For BaMnO3 (P6_3/mmc), the biaxial strain in the (10-10) plane is adjusted until the strain normal to the plane comes to 1.3 %, within 0.1 %. The strain normal to the plane is calculated with PBEsol in VASP. Runs are available only at -2, -1, +1 and +2 %.

The first run, at +1 %, gives -0.5 %.

The last result was too low. The next setting was chosen on the side indicated by a known effect. That effect is that a crystal that is stretched in a plane usually gets thinner across it. With -1 %, the value is 0.6 %.

The last two runs, joined by a straight line, point to about -2.3 %. The next run is at -2 %, the nearest setting. It gives 1.3 %.

This value lies close enough to the target of 1.3 %. The search is complete.